Here is a search problem. Which of these 15 crystals of space group P-3m1 that contain phosphorus has a density of 4.73 g/cm³ to within 0.20 g/cm³? We answer it with UPET at the PET-OMat-S level, one candidate after another. The candidates and their known mean atomic mass are as follows.

| candidate | mean atomic mass (u) |
|---|---|
| CaMg2P2 | 30 |
| CaCd2P2 | 65 |
| MnCrP2 | 42 |
| VMnP2 | 42 |
| CrMoP2 | 52 |
| BaCd2P2 | 85 |
| Hf2P2S | 90 |
| MgVAsP | 45 |
| SrMn2P2 | 52 |
| Ta2NbP3 | 91 |
| HfMoP2 | 84 |
| Nb4BP2N | 57 |
| CaMn2P2 | 42 |
| AlIn2P3 | 58 |
| BaMg2P2 | 50 |

This trend holds for crystals of space group P-3m1 that contain phosphorus in earlier results: a higher mean atomic mass mostly comes with a higher density. It helps us decide which candidate to try. The first candidate is MgVAsP. Its density comes out as 4.42 g/cm³. Being below the target, the result points to a higher mean atomic mass. For BaMg2P2 (mean atomic mass 50 u), the calculation gave 3.23 g/cm³. The result for BaMg2P2 moved away from the target, against the rule of thumb. So the mean atomic mass is not all that counts here. Since the result is too low, CaCd2P2 comes next. Its mean atomic mass of 65 u is higher. The calculation gives 4.77 g/cm³. The result is close enough, so the search can stop here with this crystal.